### Finding a crystal with a given longitudinal speed of sound among crystals that contain hafnium

Calculations with r2SCAN in GPAW were run on 11 crystals that contain hafnium, one at a time, to find one whose longitudinal speed of sound reached 4.71 km/s within 0.08 km/s. Earlier calculations had given the mean nearest-neighbour distance for every candidate. These values are listed below.

| candidate | structure | mean nearest-neighbour distance (Å) |
|---|---|---|
| HfPtSi | half-Heusler | 2.631 |
| ZrHf | R-3m | 3.187 |
| HfZn3AlGa2 | C2/m | 2.755 |
| HfCd2 | cubic Laves | 2.956 |
| HfZn | CsCl type | 2.843 |
| HfZn2 | cubic Laves | 2.726 |
| HfC | NiAs type | 2.369 |
| HfIr | P4/mmm | 2.840 |
| HfTaC2 | P4/mmm | 2.268 |
| Hf2CoPd | Heusler | 2.815 |
| HfB | rock salt | 2.418 |

Among crystals that contain hafnium, a larger mean nearest-neighbour distance had mostly gone with a lower longitudinal speed of sound in earlier results. The search was steered by this.

The first crystal calculated was HfTaC2, with a result of 6.56 km/s. Above target, so the search went to HfZn, whose mean nearest-neighbour distance of 2.843 Å is larger. Result: 4.15 km/s. A linear estimate gave a mean nearest-neighbour distance of about 2.709 Å for the target. Among the remaining crystals, HfZn2 (2.726 Å) came nearest. It gave 4.48 km/s. From a straight line through the last two points, the target lay at a mean nearest-neighbour distance of about 2.644 Å. HfPtSi, at 2.631 Å, was the closest match left, and it gave 4.76 km/s. The value fell within the tolerance, so the search ended with this crystal.